## Locating a target surface energy among films with (11-20) faces that contain ruthenium

Which of 11 films with (11-20) faces that contain ruthenium has a surface energy of 2.941 J/m², within 0.080 J/m², is determined with PBE in VASP, the surface energy being calculated for one candidate at a time. Values of the mean nearest-neighbour distance, obtained in earlier calculations, are given for each candidate in the following table.

| candidate | crystal structure | film | mean nearest-neighbour distance (Å) |
|---|---|---|---|
| Ru2N(11-20) | R-3m | 6.9 Å | 1.8845 |
| NiRu(11-20) | R-3m | 6.6 Å | 2.4861 |
| Ni2Ru2SiGe(11-20) | P3m1 | 8.2 Å | 2.4348 |
| IrRuSi4(11-20) | R-3m | 4.0 Å | 2.3796 |
| RuMo(11-20) | R-3m | 9.7 Å | 2.6166 |
| LuRuS2(11-20) | R-3m | 5.8 Å | 2.4456 |
| PdRuSi4(11-20) | R-3m | 6.0 Å | 2.4181 |
| Ru(11-20) | hcp | 6.8 Å | 2.5831 |
| IrRu(11-20) | R-3m | 9.5 Å | 2.6286 |
| MgRuN2(11-20) | R3m | 4.9 Å | 1.8968 |
| AgRu(11-20) | WC type | 5.4 Å | 2.5368 |

Among films with (11-20) faces that contain ruthenium, a higher surface energy is mostly seen where the mean nearest-neighbour distance is larger, according to earlier results. This guides the selection.

For Ru2N(11-20), taken first, the surface energy is found to be 1.145 J/m².

Too low a value is obtained, so the search moves to a larger mean nearest-neighbour distance. For IrRuSi4(11-20), with 2.3796 Å, the result is 1.192 J/m².

The value lies below the target. The next candidate, RuMo(11-20), has a larger mean nearest-neighbour distance (2.6166 Å) and yields 2.468 J/m².

As the value is too low, IrRu(11-20) is calculated next, its mean nearest-neighbour distance being larger at 2.6286 Å. The result is 2.934 J/m².

The crystal sought is thus found after four runs.